Finding the biaxial strain in the (100) plane that gave Pb3O4 (Pbam) a set in-plane stress

The question was at which biaxial strain in the (100) plane the in-plane stress of Pb3O4 (Pbam) came to -1.1 GPa, within 0.2 GPa. This was answered by r2SCAN calculations in the unnamed code. Runs were possible only at -1.5, -0.75, +0.75 and +1.5 %.

A first calculation at +1.5 % gave 2.1 GPa. Result too high. Because more stretching needs more tensile stress, the search moved to +0.75 %, which returned 1.1 GPa. Fitting a straight line to the last two runs gave about -0.90 %. The closest setting on hand, -0.75 %, was run next and gave -1.2 GPa. The search ended here, since the result was inside the tolerance. Total: three runs.